# Finding the strain along [110] under uniaxial stress that gives Na2LiAlH6 (Fm-3m) the volume per atom we want

Here is how I looked for the strain along [110] under uniaxial stress that brings the volume per atom of Na2LiAlH6 (Fm-3m) to 9.71 Å³, within 0.01 Å³. All runs used PBEsol in VASP. Keep in mind that the calculations can only be done at -2, -1, 0, +1 and +2 %.

At +2 %, the first result was 9.78 Å³. With the current value too high, and given that stretching a crystal usually gives it more volume, the sensible next step was 0 %. It produced 9.65 Å³. A linear estimate from the last two runs gives about +0.9 %. Running at +1 %, the nearest setting available, gave 9.71 Å³. This lands close enough to the target of 9.71 Å³, and the search ended after three runs.